The share of Rh replaced by Au at which the lattice parameter a of MgRh (CsCl type) reaches 3.0496 Å within 0.0080 Å is sought. It is determined by LDA calculations with GPAW 26.7.0. Results can be obtained at 0, 25, 75 and 100 % and at no intermediate or additional settings.

The calculation at 75 % yields 3.1749 Å. Too high. A second run at 100 % is needed to establish the direction and gives 3.2217 Å.

Linear estimation from the last two runs gives about 8 %. The run is made at 0 %, the closest available, with the result 3.0542 Å. With this, 3.0496 Å is matched within the tolerance after three runs, and the search is closed.